On the pressure required for a given lattice parameter a of ZrHf4N5 (R-3m)

The question considered here is which pressure gives ZrHf4N5 (R-3m) a lattice parameter a of 3.161 Å, to within 0.003 Å. It is answered with PBEsol calculations carried out in VASP 6.6.1. The set of settings at which calculations were possible is limited to 0, 5, 10 and 15 GPa.

The search begins at 15 GPa, where the value obtained is 3.130 Å.

Given that the present result is too low, and given that pressure usually shortens the lattice parameters, the appropriate next setting is 5 GPa. It gives 3.162 Å. The result is therefore within the tolerance, and the search concludes.